Finding the share of S replaced by Se that gives LaS (rock salt) the wanted density

For LaS (rock salt), the task is to tune the share of S replaced by Se until the density is 6.16 g/cm³ to within 0.04 g/cm³. The calculations were done with PBEsol in SIESTA 5.4.2. The calculations can only be done at 0, 25, 50, 75 and 100 %. Any answer has to come from that set.

First run: 0 %, giving 5.75 g/cm³.
That first value was too low, and because it came from the setting at the edge of the range, there's just one direction left to try. 50 % came next and gave 6.14 g/cm³.
That's within the tolerance, so the search is done.